## Adjusting biaxial strain in the (001) plane to reach a target minimum direct gap for InP (zinc blende)

This section determines the biaxial strain in the (001) plane for which the minimum direct gap of InP (zinc blende) is 0.777 eV within 0.007 eV. All runs use G0W0@PBE in VASP. The geometries were taken from earlier relaxations with PBE. Runs are available at -0.5, 0, +0.5 and +1 % and at no intermediate or further settings.

The first calculation is done at +0.5 % and gives 0.839 eV.

The value is above the target, and the direction of change is not yet known, so a second run is done at 0 %, giving 0.901 eV.

A linear estimate based on the last two runs gives +1.00 %. This is rounded to the nearest available setting, +1 %, which gives 0.778 eV.

Since this is close enough to 0.777 eV, the search is complete.

For reference, the runs described above are collected in the table below in the order in which they were made.

| strain (%) | minimum direct gap (eV) |
|---|---|
| 0.5 | 0.839 |
| 0 | 0.901 |
| 1 | 0.778 |